Controlling the density of ZrHfTiSiO8 (I-4m2) with the biaxial strain in the (110) plane

Using VASP 6.6.1 with PBE, we search for the biaxial strain in the (110) plane at which the density of ZrHfTiSiO8 (I-4m2) equals 5.517 g/cm³ to within 0.007 g/cm³. Only the following settings can be computed: -1, 0, +1 and +2 %.

The first run, at 0 %, gives 5.566 g/cm³. The result is too high. Physics helps with the next choice here: stretching a crystal usually lowers its density. Following this, we move to +1 %, which gives 5.521 g/cm³. This is within the tolerance, so the search ends here.